We want to find the pressure at which Y2GaInS6 (P-6m2) has a change in volume per atom of −6.248 %, give or take 0.200 %. To do so, we run calculations with LDA in VASP 6.6.1. Only the following settings can be computed: 1.5, 3, 4.5 and 6 GPa.

Starting at 3 GPa, the calculation returns −3.353 %. Since the result lies above the target and one run says nothing about the trend, a second run follows at 1.5 GPa. The result is −1.748 %. A straight line through the last two runs reaches the target at about 5.7 GPa. The nearest available setting is 6 GPa, which gives −6.199 %. The target of −6.248 % has now been reached closely enough, and the search finishes after three runs.